Target: a band gap of 1.429 eV within 0.100 eV, among 14 crystals that contain scandium. Each candidate is calculated in turn with PBE in Quantum ESPRESSO. The formation energy of the candidates, from earlier calculations:

| candidate | structure | formation energy (eV/atom) |
|---|---|---|
| ScTiN2 | P4/mmm | −1.82 |
| ScInO3 | R-3c | −2.42 |
| Sc2TlBi3 | P-6m2 | −0.29 |
| YSc2AlN4 | I-4m2 | −1.48 |
| Cs2NaScF6 | P4/mmm | −3.27 |
| LaScTa2S8 | Cm | −1.26 |
| Sc2GaH9 | P-3m1 | −0.01 |
| YSc2In2N5 | Immm | −0.95 |
| Sc5Zr3Si8 | C2 | −0.87 |
| YSc4B2N7 | Cm | −1.23 |
| Sc2BiN3 | Immm | −0.89 |
| YScO3 | P3m1 | −3.43 |
| ScTaH2 | Pmmm | −0.29 |
| ScAlN2 | P4/mmm | −1.41 |

In earlier results for crystals that contain scandium, formation energies and band gaps mostly move in opposite directions: a higher formation energy usually means a smaller band gap. This guides the choice. Candidate 1 is ScTiN2, with a band gap of 0.000 eV. Below the target, so a lower formation energy is tried next. Cs2NaScF6, at −3.27 eV/atom, gives 4.992 eV. A straight line through the last two results puts the target at a formation energy of about −2.24 eV/atom. Nearest among those left is ScInO3 (−2.42 eV/atom), giving 1.956 eV. Search ended without a match after three runs. The results so far and the search rule place the wanted formation energy between −2.42 eV/atom and −1.82 eV/atom, but no untried candidate falls in that range. Closest result: ScInO3, with 1.956 eV.